The question here is at which strain along [010] under uniaxial stress the band gap of Sr2HfTiO6 (Pmm2) reaches 2.403 eV, within 0.008 eV, and calculations with PBE in CP2K 2026.2 are used to answer it. The crystal structures used here had been relaxed beforehand with PBEsol. The calculations, however, can be carried out only at the settings -1, 0, +1 and +2 %, and the answer must therefore be sought among these values.

At +1 %, the starting point, the result is 2.340 eV. The value is below the target, and a single run leaves open which way to go. A further run is therefore made at 0 %, with the result 2.388 eV. Since the last step moved towards the target without reaching it, the setting is carried on to −1 %, which yields 2.427 eV. The search therefore stops here. The target value 2.403 eV lies between the results for the adjacent settings −1 % and 0 %, but both miss it by more than the tolerance allows. The better of the two is 0 %, with 2.388 eV, while a straight line through both results meets the target at approximately −0.4 %.